Among 11 crystals of space group Cmcm, a crystal is sought whose volume per atom equals 37.437 Å³, within 0.500 Å³. Each candidate is calculated in turn with r2SCAN in the unnamed plane-wave code. Each candidate's mean atomic mass, known beforehand, is given in the following table.

```
candidate  mean atomic mass (u)
Tl2PbO3                   110.7
MgZr2O5                    35.8
TiAl2                      33.9
In                        114.8
RbHO                       34.2
NaBF4                      18.3
CdSeO4                     42.6
SrPdS2O                    54.8
Cs2PbO3                    86.8
TlCdI3                    139.5
RbBF4                      28.7
```

Previous results show a trend within crystals of space group Cmcm: a higher mean atomic mass mostly goes with a larger volume per atom. The search uses this to choose.

As a starting point, Cs2PbO3 is calculated, giving a volume per atom of 22.636 Å³.

This is too low, so a crystal with a higher mean atomic mass comes next: TlCdI3, whose mean atomic mass is 139.5 u. It gives 37.488 Å³.

In total two runs were needed to find the crystal that was looked for.